What thickness of a film with (11-20) faces puts the band gap of AgBr (wurtzite) at 1.702 eV? Within 0.040 eV is good enough. We try settings one by one with PBE in VASP. We didn't relax the structures in this step. They'd been relaxed with PBEsol before. The choices are 4.4, 8.7, 13.1 and 17.4 Å. Those are the only settings we can run.

Let's begin at 13.1 Å. We get 1.557 eV. That's too low. One run doesn't tell us which way to go. So we try 8.7 Å next. It gives 1.714 eV. That is inside the tolerance. We end the search after two runs.